# Setting the maximum zone-centre phonon frequency without LO shift of KF (rock salt) by variation of biaxial strain in the (001) plane

Target for this series: a maximum zone-centre phonon frequency without LO shift of 219.01 cm⁻¹ for KF (rock salt), within 1.00 cm⁻¹, by adjusting the biaxial strain in the (001) plane. Calculations are done with PBEsol+D3(BJ) in SIESTA 5.4.2. Calculations could be carried out only at the following settings: 0, +0.8, +1.6 and +2.4 %.

A first calculation was made at 0 %. It gave 206.08 cm⁻¹. Since the first run already sat at the end of the range and fell short of the target, the only settings left to test are on the opposite side. Setting +1.6 % was taken next and gave 219.14 cm⁻¹. The target is thus met within the tolerance, and the search concludes.